## Finding the share of Al replaced by Ga at which AlP (zinc blende) reaches a target lattice parameter a

Which share of Al replaced by Ga gives AlP (zinc blende) a lattice parameter a of 5.464 Å, within 0.001 Å? Runs with PET-MAD-S 1.6 in UPET are carried out until this is settled. The setup permits calculations at 0, 25, 50, 75 and 100 %, and no other values can be chosen.

The first run, at 75 %, gives 5.457 Å. This lies below the target. A second run at 50 % is needed to establish the direction, and it gives 5.464 Å. This result lies within the tolerance of the target, and the search ends here.